# Mean nearest-neighbour distance of Ag5I2F3 (Immm) versus pressure: search for a target value

Target: a mean nearest-neighbour distance of 2.474 Å for Ag5I2F3 (Immm), within 0.002 Å. The pressure is varied, and each run is calculated with PBE+D3(BJ) in GPAW. Only the settings 0, 1.5, 3 and 4.5 GPa are accessible to the calculations.

The run at 0 GPa comes first and gives 2.520 Å.

As the value is too high and pressure usually brings the atoms closer together, the next run uses 1.5 GPa. The result is 2.503 Å.

Fitting a straight line to the last two runs puts the target near 4.1 GPa. At 4.5 GPa, the nearest available setting, the result is 2.475 Å.

The result is within tolerance, which ends the search after three runs.